## The volume per atom of HfTiSi2 (Pmc2_1) as a function of strain along [010] under uniaxial stress

For HfTiSi2 (Pmc2_1), which strain along [010] under uniaxial stress brings the volume per atom to 15.837 Å³, give or take 0.010 Å³? We find out by running MACE-MPA-0 in MACE 0.3.16. Only the settings -3, -2, -1 and 0 % can actually be computed here.

Starting at 0 %, we obtain 16.001 Å³. The current value is too high. From physics, stretching a crystal usually gives it more volume, so the search moves on to −2 %. The result is 15.831 Å³.

That meets the target, so we stop after two runs. An interpolation between the runs puts the exact 15.837 Å³ at about −1.93 %.